This search looks for the pressure that brings the density of BaCl2 (fluorite) to 3.997 g/cm³, with a tolerance of 0.030 g/cm³, using PBEsol calculations run in GPAW. Only the settings 0, 2, 4 and 6 GPa were available for the runs.

A first calculation at 2 GPa gives a value of 3.835 g/cm³.

With the value too low, the choice of the next setting follows from the fact that pressure raises the density. Accordingly, 4 GPa is tried next, and it yields 4.002 g/cm³.

This is within the tolerance, and the search ends with two runs in total.

For reference, interpolation between the runs gives about 3.94 GPa as the setting for exactly 3.997 g/cm³.